**Target minimum optical phonon frequency for HfO2 (P4_2/nmc): search over strain along [001] under uniaxial stress**

For HfO2 (P4_2/nmc), the strain along [001] under uniaxial stress giving a minimum optical phonon frequency of 90.34 cm⁻¹ within 2.00 cm⁻¹ is located by calculations with PBEsol in GPAW. Calculations are available only at the following settings: -2, -1, 0, +1 and +2 %.

A first calculation at 0 % gives 103.64 cm⁻¹. Being too high, and with the direction not yet known from one run, the result calls for a second run at +2 %. This gives 77.06 cm⁻¹. From a straight line through the two latest runs, the target lies at about +1.0 %. The nearest setting available is +1 %. It gives 90.13 cm⁻¹. This is within the tolerance, and the search was stopped after three runs.

All runs are collected in the following table in the order of execution.

| strain (%) | min. optical phonon at Γ (cm⁻¹) |
|---|---|
| 0 | 103.64 |
| 2 | 77.06 |
| 1 | 90.13 |